Suppose we need a crystal with a transverse speed of sound of 2.71 km/s, within 0.09 km/s, and we have 8 crystals of space group Imm2 to choose from. The transverse speed of sound is calculated with MACE-MPA-0+D3(BJ) in MACE 0.3.16, one candidate at a time. The table below gives the mean atomic mass of each candidate, a value we already know before the search begins.

```
candidate	mean atomic mass (u)
CdHg4Te5	155
Ga2BP3	41
TaNbN2	75
HfTi2SnO8	43
Mg4Zn3O7	29
LuYAl2O6	41
AlGa2N3	35
GaIn4SbAs4	95
```

For crystals of space group Imm2, earlier results suggest that a higher mean atomic mass usually goes together with a lower transverse speed of sound. This gives us a useful hint about which candidate to try next. The first candidate is Mg4Zn3O7, and the calculation gives a transverse speed of sound of 4.33 km/s. The result is too high. Following our rule, we turn to GaIn4SbAs4, which has a higher mean atomic mass of 95 u, and obtain 1.97 km/s. Estimate by straight line: mean atomic mass ≈ 74 u. Next TaNbN2 (75 u): 3.74 km/s. At this point the search has come to an end without a match. Judging from the results so far and the rule that guided the search, the crystal we are looking for should have a mean atomic mass between 75 u and 95 u. However, none of the candidates we have not yet tried falls in that range, so there is nothing left to test. The closest result we obtained was that of GaIn4SbAs4, at 1.97 km/s, after three runs in total.